The target is an ionisation energy of 5.81 eV, within 0.07 eV. The candidates are 12 films with (10-10) faces. They are calculated one after the other with HSE06@PBE in GPAW 26.7.0. Structure relaxation was done separately, with PBE. Earlier calculations give the band gap for each candidate. The values are listed below.

\begin{tabular}{lrrr}
\hline
candidate & crystal structure & film & band gap (eV) \\
\hline
BP(10-10) & wurtzite & 8.3 Å & 1.5 \\
MgTe(10-10) & wurtzite & 8.0 Å & 3.2 \\
AlInS3(10-10) & R-3 & 7.3 Å & 2.4 \\
HgTe(10-10) & P3\_121 & 6.8 Å & 1.2 \\
NaInO2(10-10) & R-3m & 5.7 Å & 2.1 \\
CsInI2(10-10) & P-3m1 & 17.9 Å & 3.1 \\
MgZn3O4(10-10) & – & 11 Å, Mg at the surface & 2.8 \\
SiO2(10-10) & R32 & 9.3 Å & 5.6 \\
MgS(10-10) & P6\_3mc & 3.5 Å & 2.1 \\
CdTe(10-10) & wurtzite & 8.1 Å & 2.0 \\
CdS(10-10) & wurtzite & 14.6 Å & 2.2 \\
BN(10-10) & wurtzite & 4.4 Å & 5.5 \\
\hline
\end{tabular}

Earlier work on films with (10-10) faces links band gap to ionisation energy. A larger band gap mostly comes with a higher ionisation energy. The choice of candidates follows this.

First comes MgTe(10-10). The calculated ionisation energy is 6.33 eV. Above target. We move to a smaller band gap and calculate AlInS3(10-10), at 2.4 eV. This gives 7.10 eV. With AlInS3(10-10), the value went the wrong way. The band gap alone does not decide the outcome. We go on. Since the result is too high, the next choice is HgTe(10-10), with a smaller band gap of 1.2 eV. The calculation gives 5.17 eV. A straight line through the last two results puts the target at a band gap of about 1.6 eV. Of the remaining candidates, BP(10-10) comes nearest, at 1.5 eV. It gives 5.55 eV. Drawing a straight line through the last two points gives a band gap near 1.7 eV. CdTe(10-10), at 2.0 eV, is the nearest remaining choice. It yields 5.77 eV. This crystal is the one we were looking for. The search ends after five runs.